Search for the thickness of a film with (111) faces that sets the surface energy of Al3Ni (Cu3Au type)

For Al3Ni (Cu3Au type), the thickness of a film with (111) faces is sought at which the surface energy equals 0.813 J/m² to within 0.005 J/m². Each run uses PBE in SIESTA. The available settings are limited to 6.7, 8.9, 11.1 and 13.3 Å.

We start at 11.1 Å, which gives 0.728 J/m². This falls short of the target. A second run at 8.9 Å is needed to find the direction, and it gives 0.773 J/m². Moving further in the same direction, to 6.7 Å, gives 0.811 J/m². This run is within the tolerance, and the search concludes after three runs.